The question is which of 15 films with (11-20) faces has an electron affinity of 1.792 eV, to within 0.080 eV. The electron affinity is calculated for one candidate at a time with SIESTA at the PBE+D3(BJ) level. The calculations start from structures that had been relaxed with PBEsol. The band gap of every candidate is already known from previous calculations. The values are as follows.

```
candidate            crystal structure                    film  band gap (eV)
Al4Ga2Sb3As3(11-20)                  –  9 Å, As at the surface          0.852
Ga2AsP(11-20)                     P3m1                   3.9 Å          1.926
CdHg4Te4Se(11-20)                  R3m                   9.1 Å          1.075
Al4Ga2Bi3Sb3(11-20)                  –  9 Å, Bi at the surface          0.537
Mg3ZnSe4(11-20)                   R-3m                   9.6 Å          0.762
Ga2InP3(11-20)                    P3m1                   3.9 Å          1.881
Be2CdHgS4(11-20)                  P3m1                   3.7 Å          2.715
Al2GaSb3(11-20)                      –  9 Å, Sb at the surface          0.698
Cs2SnF6(11-20)                   P-3m1                   6.3 Å          5.518
MgZnSeS(11-20)                     R3m                  10.0 Å          2.587
Na3I2Br(11-20)                   P-6m2                   4.3 Å          4.502
GaInN2(11-20)                     P3m1                   8.4 Å          0.839
HgCdTe2(11-20)                    P3m1                   6.9 Å          1.794
LiAlO2(11-20)                     R-3m                   5.6 Å          3.551
Cd2AsBr(11-20)                    P3m1                   6.7 Å          1.252
```

Which candidate to try is decided with reference to films with (11-20) faces, for which earlier work shows that a larger band gap is mostly accompanied by a smaller electron affinity. For Al4Ga2Sb3As3(11-20), the first crystal calculated, the electron affinity is 3.980 eV. The next candidate, Na3I2Br(11-20), has a larger band gap, namely 4.502 eV, since the last result was too high. Its value is 1.816 eV. The result agrees with the target of 1.792 eV to within the tolerance, so this crystal is the one required.